### Target density of states near the Fermi level for TiSn3Te4S4 (C2/m): search over the share of Te replaced by Se

The question is at which share of Te replaced by Se the density of states near the Fermi level of TiSn3Te4S4 (C2/m) reaches 0.310 states/eV per atom, within 0.005 states/eV per atom. It is answered by PBEsol calculations in VASP 6.6.1. Runs can be performed at the following settings only: 0, 25, 50, 75 and 100 %.

At 50 %, a value of 0.357 states/eV per atom is found in the first run. This is too high, and with one run it is not yet known which way to go. A second run is made at 75 %, giving 0.307 states/eV per atom. The target of 0.310 states/eV per atom is reached within the tolerance. No further settings were tried. An exact 0.310 states/eV per atom would be expected at about 73.5 %, as interpolated between the runs.